## Finding the pressure that gives LiNb2AlO6 (Pmm2) a wanted lattice parameter c

I ask at which pressure the lattice parameter c of LiNb2AlO6 (Pmm2) reaches 3.9898 Å, within 0.0020 Å, and answer it with MACE-MPA-0 calculations in MACE 0.3.16. Only the settings 0, 2, 4, 6 and 8 GPa are open to calculation.

A first calculation at 0 GPa yields 4.0114 Å.

With the value too high at this point, I use the fact that pressure usually shortens the lattice parameters. Accordingly I run 2 GPa next, which gives 3.9951 Å.

I keep going the same way, to 6 GPa, since the last step did not go far enough. It yields 3.9804 Å.

A straight line through the last two runs reaches the target at about 3.4 GPa. The nearest setting available is 4 GPa, which gives 3.9851 Å.

No available setting meets the target. The neighbouring settings 2 GPa and 4 GPa give results on either side of 3.9898 Å, and neither is close enough. I report 4 GPa as the closest, with 3.9851 Å, and estimate by linear interpolation that the target would be reached at about 3.1 GPa.

For reference, here are all the runs described so far, in the order they were made.

| pressure (GPa) | c (Å) |
|---|---|
| 0 | 4.0114 |
| 2 | 3.9951 |
| 6 | 3.9804 |
| 4 | 3.9851 |